# Search among crystals that contain calcium for a crystal with a specified band gap

From 8 crystals that contain calcium, a crystal with a band gap of 2.06 eV, within 0.30 eV, was sought. Each candidate was calculated individually with PBE in Quantum ESPRESSO. The geometries used here were taken from earlier relaxations with r2SCAN. The following table gives the mean atomic mass of each candidate, which was available beforehand.

| candidate | mean atomic mass (u) |
|---|---|
| CaSnO3 (cubic perovskite) | 41 |
| CaCuP (P6_3/mmc) | 45 |
| CaMgF4 (P4/mmm) | 23 |
| CaCu5 (P6/mmm) | 60 |
| CaMg3F8 (Pm-3m) | 22 |
| Ca3MgF8 (Pm-3m) | 25 |
| Ca4IBr7 (Cm) | 71 |
| CaF2 (fluorite) | 26 |

Among crystals that contain calcium, earlier results showed that the band gap was mostly smaller where the mean atomic mass was higher, and candidates were chosen accordingly.

1. Starting with CaF2, we obtained 7.37 eV.
2. The value was above the target. A crystal with a higher mean atomic mass, CaCu5 at 60 u, was calculated next and yielded 0.00 eV.
3. From the last two results, a straight line indicated a mean atomic mass of about 50 u. Of the crystals not yet calculated, CaCuP (45 u) was closest and gave 0.00 eV.
4. The next candidate, CaSnO3, was chosen for its lower mean atomic mass of 41 u, because the previous value was too low. It gave 1.85 eV.

This matched the target of 2.06 eV within the tolerance, so this crystal was the one being looked for.